Screening crystals that contain scandium for a target bulk modulus

Using SevenNet with SevenNet-l3i5, 12 crystals that contain scandium are screened one at a time for a bulk modulus of 70.8 GPa, within 5.0 GPa. From earlier calculations, the volume per atom of each candidate is:

| candidate | structure | volume per atom (Å³) |
|---|---|---|
| Sc3InO6 | Cm | 12.73 |
| ScHfN2 | P4/nmm | 11.56 |
| Sc2GaInS6 | R3 | 21.17 |
| Sc2GaInN4 | Cmmm | 11.49 |
| ScAl3O6 | R-3 | 10.07 |
| MgSc3C | Pm-3m | 19.35 |
| Sc2AlN3 | R3 | 12.67 |
| Sc5AlN6 | P31m | 13.00 |
| Sc3In5N8 | P-42m | 15.47 |
| Y2Sc2AlN5 | R3m | 12.22 |
| MgScInC | P-6m2 | 18.90 |
| KScSn2O6 | Amm2 | 13.74 |

Earlier results for crystals that contain scandium show that those with a larger volume per atom mostly have a lower bulk modulus. This guides the choice of candidates. Run 1: Sc2GaInN4, with 185.7 GPa. The value is above target. A larger volume per atom should help, so MgSc3C (volume per atom 19.35 Å³) was run next and gives 88.9 GPa. Drawing a straight line through the last two points places the target near a volume per atom of 20.82 Å³. Sc2GaInS6 (21.17 Å³) is nearest among those left and gives 71.2 GPa. Since this crystal fits, the search stops after three runs.